Pressure as a control on the lattice parameter a of Zr2TiVSi4 (Pmm2)

The aim is to find the pressure at which Zr2TiVSi4 (Pmm2) attains a lattice parameter a of 3.6049 Å, to within 0.0050 Å. Calculations with MACE-MPA-0 in MACE 0.3.16 provide the answer. We restrict the runs to 0, 3, 6, 9 and 12 GPa, and no intermediate settings are computed.

The first run, at 0 GPa, gives 3.7036 Å. The current result is too high, and pressure usually shortens the lattice parameters. The next run therefore uses 6 GPa and yields 3.6547 Å. The two most recent runs define a straight line that meets the target at about 12.1 GPa. The run at 12 GPa, the nearest available setting, gives 3.6040 Å. With this result inside the tolerance, the search concludes.